Question: which biaxial strain in the (100) plane gives Si2GeC (I-42d) a volume per atom of 15.07 Å³, to within 0.03 Å³? Runs with GPAW at the PBEsol level settle it. The possible settings are -1.5, -0.75, 0, +0.75 and +1.5 %, and no others.

First result: 14.92 Å³, at 0 %.

With the value too low and given that stretching a crystal usually gives it more volume, the search continues at +0.75 %: 15.06 Å³.

The result is within tolerance, which ends the search after two runs.